# Finding the pressure at which BiSbTe2Se (R3m) reached a chosen volume per atom

The task was to find the pressure that brought the volume per atom of BiSbTe2Se (R3m) to 31.625 Å³, within 0.200 Å³. Each run was a PET-MAD-S 1.6+D3(BJ) calculation done in UPET 0.3.1. We could only run calculations at 0, 1.5, 3 and 6 GPa, so we limited the search to these settings.

The first run, at 3 GPa, gave 29.502 Å³. We were too low at this stage. Since pressure lowers the volume per atom, we moved to 0 GPa, on the side that should correct this. That run gave 31.743 Å³. This was within the tolerance, so the search stopped here.